Selecting from crystals that contain silicon by maximum zone-centre phonon frequency without LO shift

Which of 12 crystals that contain silicon reaches a maximum zone-centre phonon frequency without LO shift of 291.3 cm⁻¹, within 30.0 cm⁻¹? Each candidate is calculated in turn with PET-OMAD-S in UPET.

The table below lists the mean nearest-neighbour distance of every candidate, taken from earlier calculations.

| candidate | structure | mean nearest-neighbour distance (Å) |
|---|---|---|
| MgAlSi | P4/nmm | 2.6420 |
| SiH2Se | P4/mmm | 1.8565 |
| Cu2HgSiTe4 | I-42m | 2.5852 |
| In4SiPbP4 | Amm2 | 2.5191 |
| SiSn2C5 | R3m | 1.7625 |
| ZrHfTi2Si4 | Pmmm | 2.6798 |
| Zr2HfNbSi4 | Pmmm | 2.6693 |
| HfBeSi | P6_3/mmc | 2.3410 |
| PtIrSi | half-Heusler | 2.4307 |
| Na2MoSiO6 | R-3 | 1.9281 |
| RuWSi | half-Heusler | 2.4951 |
| Y3Si2Br | P-3m1 | 2.8490 |

In crystals that contain silicon, as earlier results show, the maximum zone-centre phonon frequency without LO shift mostly falls as the mean nearest-neighbour distance rises, being lower where the mean nearest-neighbour distance is larger, and the choice follows this.

1. First, In4SiPbP4 is calculated, giving 464.6 cm⁻¹.
2. Too high. Moving to a larger mean nearest-neighbour distance, the next candidate is ZrHfTi2Si4 (2.6798 Å), which gives 361.8 cm⁻¹.
3. A straight line through the two latest results suggests a mean nearest-neighbour distance near 2.7900 Å. The remaining crystal closest to it is Y3Si2Br (2.8490 Å), with a result of 293.9 cm⁻¹.

This crystal matches the target, and the search ends here.